## Looking through point defects in crystals that contain selenium for a given change in volume per atom

This entry records a search among 13 point defects in crystals that contain selenium for a change in volume per atom of −1.592 %, within 0.100 %. I run PBE+D3(BJ) in the unnamed plane-wave code for one candidate at a time. Earlier calculations give the following distance to the site's neighbours for the candidates:

```
candidate   crystal structure                      defect  mean distance to neighbours (Å)
W2Se3S                   P3m1  Mo-doped, cell of 24 atoms                           2.4760
Pt2Se3S                  P3m1                     3.7% Sb                           2.6299
WMoSe4                  P-6m2  As-doped, cell of 24 atoms                           2.5282
Ti3Te2Se4               P-3m1  As-doped, cell of 36 atoms                           2.5280
HfSeS                      Cm                    11.1% Sb                           2.8793
TaSnSe4                 P-3m1                    6.25% As                           2.5867
PtSeS                    C2/m                    12.5% Sb                           2.6521
TaSeS                    P3m1   P-doped, cell of 36 atoms                           2.4684
Ga3InSe4               P2_1/m  Si-doped, cell of 32 atoms                           2.3956
BiSbTe2Se                  P1  Pb-doped, cell of 30 atoms                           3.0851
Pt3Se4S2                 P3m1  Sb-doped, cell of 36 atoms                           2.6408
Ga3InSe2S2               P3m1  Pb-doped, cell of 32 atoms                           2.7037
W3Se2S4                    Cm                    12.5% Cl                           2.4961
```

Among point defects in crystals that contain selenium, a larger distance to the site's neighbours has mostly gone with a larger change in volume per atom in earlier results, so I let that guide which candidate to try. My first calculation is for PtSeS with 12.5% Sb. The result is 3.606 %. The result is too high. Next is Si-doped Ga3InSe4, whose distance to the site's neighbours is smaller at 2.3956 Å, and it gives −1.550 %. I stopped here, since this crystal fits the target of −1.592 %.